## Screening crystals that contain gallium to match a target effective electron mass

In this example we had 10 crystals that contain gallium and wanted to find one with an effective electron mass of 0.21 mₑ, within 0.01 mₑ. We calculated the effective electron mass with r2SCAN in VASP, one candidate at a time.

Earlier calculations had given us the band gap for each candidate. The table below lists them.

| candidate | band gap (eV) |
|---|---|
| Ga3In3As5P (P1) | 0.5 |
| AlGa3Ag4Te8 (C2) | 0.9 |
| GaIn5P6 (P3m1) | 0.8 |
| Ga2CuAuS4 (I-4) | 0.8 |
| Ga2In2AsP3 (Amm2) | 1.0 |
| Ga3AlN4 (P3m1) | 2.8 |
| AlGaIn2S6 (R3) | 1.4 |
| Ga2InAsP2 (Cm) | 1.3 |
| Li2AlGaSe4 (I-4) | 3.2 |
| Zn4AlGaAg2Se8 (Amm2) | 1.4 |

Our choice was guided by earlier results for crystals that contain gallium. In those, a larger band gap had mostly come with a larger effective electron mass. Our first calculation was for Ga2InAsP2, which gave 0.08 mₑ. The last value was too low, so we looked for a larger band gap. With 3.2 eV, Li2AlGaSe4 fit, and it gave 0.31 mₑ. We were above the target. Following the rule of thumb, we tried AlGaIn2S6, whose band gap of 1.4 eV is smaller. The result was 0.14 mₑ. Too low. We moved to a crystal with a larger band gap and chose Ga3AlN4, at 2.8 eV. Its result was 0.22 mₑ. This was the crystal we had been looking for, so the search stopped here.